The maximum zone-centre phonon frequency without LO shift of crystals of space group P-42m: locating a target value

Which of the 9 crystals of space group P-42m has a maximum zone-centre phonon frequency without LO shift of 159.9 cm⁻¹? A result within 10.0 cm⁻¹ is accepted, and the maximum zone-centre phonon frequency without LO shift is obtained for each candidate separately from PET-OMat-S calculations in UPET 0.3.1. The following values of the volume per atom are available from earlier calculations.

| candidate | volume per atom (Å³) |
|---|---|
| Mg3Cd3P4 | 23.1 |
| Mg3Cd3As4 | 25.6 |
| GeSnPb6 | 39.9 |
| Mg3Cd3Sb4 | 31.2 |
| AlGa2BN4 | 9.8 |
| GeSnPb14 | 41.7 |
| Al4As2PN | 18.8 |
| Al4SbAs2P | 24.4 |
| Si6GeSn | 22.5 |

Earlier results for crystals of space group P-42m show that those with a larger volume per atom mostly have a lower maximum zone-centre phonon frequency without LO shift. This is used to guide the choice of the next candidate.

The first candidate is AlGa2BN4, and its maximum zone-centre phonon frequency without LO shift is found to be 739.2 cm⁻¹. The value lies above the target. A candidate with a larger volume per atom is therefore needed, and GeSnPb14, with 41.7 Å³, is calculated, giving 153.1 cm⁻¹. This result is within the tolerance of the target, so the search among the crystals is complete.